The aim is to find the pressure at which Li (bcc) has a density of 0.61 g/cm³, to within 0.01 g/cm³. Calculations were carried out with PET-OMAD-S in UPET 0.3.1. Runs can be carried out at 0, 1, 2 and 4 GPa and at no other settings.

The first run, at 0 GPa, gives 0.57 g/cm³. The result up to this point is too low. Given that pressure raises the density, the setting 2 GPa is taken next, and it gives 0.65 g/cm³.

A straight line through the last two runs reaches the target at about 1.0 GPa. The nearest available setting, 1 GPa, gives 0.61 g/cm³. This value meets the target within the tolerance, and the search is therefore complete.